Si2GeSn (P-4m2): finding the biaxial strain in the (001) plane that gives a chosen volume per atom

For Si2GeSn (P-4m2), the volume per atom depends on the biaxial strain in the (001) plane. Runs with LDA in GPAW 26.7.0 are used to find where it equals 23.26 Å³, within 0.05 Å³. Only the settings -2, -1, 0, +1 and +2 % can be computed.

A first calculation at 0 % gives 23.51 Å³. The current value is too high. Since stretching a crystal usually gives it more volume, the setting should move accordingly. The next run uses -2 %. Its value is 22.96 Å³. A straight line through the last two runs reaches the target at about -0.9 %. The nearest available setting is -1 %, and it gives 23.24 Å³. With this result the target is met within the tolerance. In total the search took three runs.